Calculations in VASP 6.6.1 with r2SCAN are used here. They should find the share of B replaced by Al at which BN (single layer) reaches a band gap of 5.215 eV, within 0.090 eV. Each run must use one of the listed settings. These are 0, 25, 50, 75 and 100 %.

We start at 50 %. The result is 3.899 eV. Below target. To learn which way to move, a second run is made at 25 %. It gives 4.640 eV. Next comes a linear estimate. The last two runs point to about 6 %. At 0 %, the closest setting, the result is 5.240 eV. That is close enough to 5.215 eV. The search stops after three runs.